The question is which biaxial strain in the (001) plane brings the mean nearest-neighbour distance of AlGa2Sb2As (Imm2) to 2.573 Å, within 0.002 Å. It is answered by PBE calculations carried out with GPAW. Runs are available at -3, -2, -1 and 0 % and at no intermediate or further settings.

The first run, at 0 %, gives 2.603 Å. The result so far is too high. Since stretching a crystal usually moves its atoms apart, the next run used −2 %, which gave 2.583 Å. A linear estimate based on the last two runs gives −3.0 %. This is rounded to the nearest available setting, −3 %, which gives 2.573 Å. The result is within the tolerance, which ends the search. In total, three runs were needed.